This entry searches for the biaxial strain in the (001) plane at which the minimum direct gap of AlGa2Sb3 (I-4m2) is 0.953 eV, allowing 0.007 eV. r2SCAN+D3(BJ) calculations in GPAW supply the values. All structures had first been relaxed using PBEsol. The calculations can be set up at -3, -2, -1 and 0 %, and at no other settings.

The first run, at 0 %, gives 0.844 eV. The starting point was the extreme setting, and the value it produced was too low. Because no setting lies further out, the remaining candidates are all on one side. Running -1 % gives 0.910 eV.

Linearly, the last two runs point to about -1.7 %. The run at -2 %, as close as the settings allow, gives 0.954 eV. With this result inside the tolerance, the search is complete after three runs.